Screening crystals that contain gallium by band gap

A band gap of 1.582 eV, within 0.090 eV, is sought among 11 crystals that contain gallium. The band gap of each candidate is obtained separately from an r2SCAN calculation in GPAW 26.7.0. All structures were first relaxed with PBEsol, and the properties were then calculated on those geometries. The candidates are listed below together with their known mean atomic mass.

| candidate | mean atomic mass (u) |
|---|---|
| ZnGa2Te4 (I-4) | 102.2 |
| AlGaCu2Te4 (I-4) | 91.8 |
| Y2GaBN4 (Pm) | 39.3 |
| Ga4SbAsP2 (Pmm2) | 67.2 |
| GaInP2 (Cm) | 61.6 |
| AlGa2AsP2 (Imm2) | 50.5 |
| Cs2Ga2Br3Cl3 (Fmm2) | 75.1 |
| AlGa5As3P3 (Pmm2) | 57.8 |
| AlGa3Sb2P2 (P3m1) | 67.7 |
| AlGa2Sb3As4P2 (Cm) | 74.4 |
| Al6GaBN8 (Pm) | 22.2 |

Earlier results for crystals that contain gallium show that those with a higher mean atomic mass mostly have a smaller band gap, and this guides the choice of candidates. Starting with Y2GaBN4, the calculation gives 2.151 eV. Since the result lies above the target, the next candidate should have a higher mean atomic mass. The crystal AlGa2AsP2, with 50.5 u, gives 1.817 eV. By a linear estimate from the last two results, the target corresponds to a mean atomic mass near 58.4 u. The closest remaining candidate is AlGa5As3P3 (57.8 u), which yields 1.634 eV. This meets the target of 1.582 eV within the tolerance, so this crystal is the match, after three runs.